The target is a surface energy of 0.87 J/m², within 0.03 J/m². The candidates are 9 films that contain tin. One candidate at a time is calculated with SevenNet-0 in SevenNet 0.13.0. The following table shows the mean nearest-neighbour distance for each candidate. The values come from earlier calculations.

| candidate | crystal structure | film | mean nearest-neighbour distance (Å) |
|---|---|---|---|
| LiMgSn(110) | half-Heusler | 4.5 Å | 2.838 |
| Tl2CdSnTe4(100) | I-42m | 8.7 Å | 3.000 |
| Si4Ge2SnC3(11-20) | R3m | 7.0 Å | 2.057 |
| CuSnO2(100) | I4mm | 7.7 Å | 1.986 |
| MgNi2Sn(110) | Heusler | 8.6 Å | 2.569 |
| AuPdSn8(010) | C222 | 17.4 Å | 2.813 |
| MgSnO3(001) | C2/m | 18.1 Å | 1.982 |
| Si3GeSnC3(11-20) | R3m | 5.0 Å | 1.925 |
| TiSnO4(100) | I-4m2 | 7.6 Å | 1.932 |

Among films that contain tin, a larger mean nearest-neighbour distance mostly goes with a lower surface energy. This rule comes from earlier results. It is used to pick the next candidate.

The first candidate is AuPdSn8(010). Its surface energy comes out as 0.18 J/m². The target is higher. Hence TiSnO4(100) is tried, whose mean nearest-neighbour distance is smaller at 1.932 Å. Its value is 0.57 J/m². The value is too low. The search moves to a smaller mean nearest-neighbour distance. For Si3GeSnC3(11-20), with 1.925 Å, the result is 0.89 J/m². This crystal meets the target of 0.87 J/m². The search ends here.